### Selection among crystals that contain aluminium by maximum zone-centre phonon frequency without LO shift

Among 13 crystals that contain aluminium, we seek one with a maximum zone-centre phonon frequency without LO shift of 394.02 cm⁻¹ within 20.00 cm⁻¹. The maximum zone-centre phonon frequency without LO shift is calculated for one candidate at a time with r2SCAN in the unnamed plane-wave code. The following table gives the known mean atomic mass for all candidates.

```
candidate          mean atomic mass (u)
TiAl6W (P4/mmm)                      49
Al5As2P3 (I-4m2)                     38
TiTaAlMo (P4mm)                      88
Sc3AlInN5 (R3m)                      35
NbAlO4 (C2/m)                        31
AlInO3 (R-3c)                        38
YScAl2O6 (I-42m)                     28
AlAs (NiAs type)                     51
TiAl2Rh (P3m1)                       51
AlNi (R-3m)                          43
AlGaCu2Se2O2 (C2)                    52
Al6SbP5 (P3m1)                       37
Al3InAs4 (P-43m)                     62
```

As earlier results for crystals that contain aluminium show, candidates whose mean atomic mass is higher usually have a maximum zone-centre phonon frequency without LO shift that is lower. The search is steered by this trend.

For the first candidate, TiTaAlMo, the calculation yields 315.48 cm⁻¹.

The result being too low, the search proceeds to Al3InAs4, whose mean atomic mass of 62 u is lower. It returns 367.61 cm⁻¹.

The linear estimate based on the preceding two results gives a mean atomic mass of roughly 49 u. We therefore calculate TiAl6W (49 u), the closest remaining candidate, and obtain 382.68 cm⁻¹.

Its result meets the target of 394.02 cm⁻¹, so this is the crystal that was looked for.